Search for a target transverse speed of sound among crystals that contain magnesium

Calculations with PBE in VASP, carried out for one candidate at a time, are used to find which of 15 crystals that contain magnesium has a transverse speed of sound of 3.22 km/s within 0.10 km/s.

The mean nearest-neighbour distance of every candidate is known from earlier calculations and is given in the following table.

\begin{tabular}{lr}
\hline
candidate & mean nearest-neighbour distance (Å) \\
\hline
Mg2ZnCdTe2Se2 (Cmm2) & 2.614 \\
MgCdSe2 (R3m) & 2.625 \\
MgScGaO4 (R3m) & 1.991 \\
Mg6SiGe2 (Immm) & 2.761 \\
Mg3SeO2 (P-3m1) & 2.305 \\
Mg2Sn (antifluorite) & 2.948 \\
MgFeCo2 (Heusler) & 2.516 \\
Mg2AsBr (R3m) & 2.580 \\
Mg3ZnO4 (Pm-3m) & 2.136 \\
MgZn6CdS8 (P-42m) & 2.384 \\
Mg2SiSnP4 (I-4) & 2.375 \\
Mg3Si2SnN6 (P31m) & 1.854 \\
Mg2Ge (antifluorite) & 2.777 \\
Mg5HgTe4Se2 (P3m1) & 2.711 \\
MgCd3 (P-6m2) & 3.071 \\
\hline
\end{tabular}

Earlier results for crystals that contain magnesium show that those with a larger mean nearest-neighbour distance mostly have a lower transverse speed of sound. This trend guides the choice of candidates.

Calculated first, Mg3Si2SnN6 has a transverse speed of sound of 4.45 km/s. This is too high, so a crystal with a larger mean nearest-neighbour distance is taken next: Mg3SeO2, whose mean nearest-neighbour distance is 2.305 Å. It gives 3.45 km/s. Joining the two latest results by a straight line gives a mean nearest-neighbour distance of roughly 2.409 Å for the target. Among those left, MgZn6CdS8 (2.384 Å) is nearest, and its result is 2.71 km/s. A straight line through the last two results places the target at a mean nearest-neighbour distance of about 2.330 Å. Of the remaining candidates, Mg2SiSnP4 comes closest (2.375 Å) and gives 3.27 km/s. This crystal thus meets the target of 3.22 km/s within the tolerance and ends the search after four runs.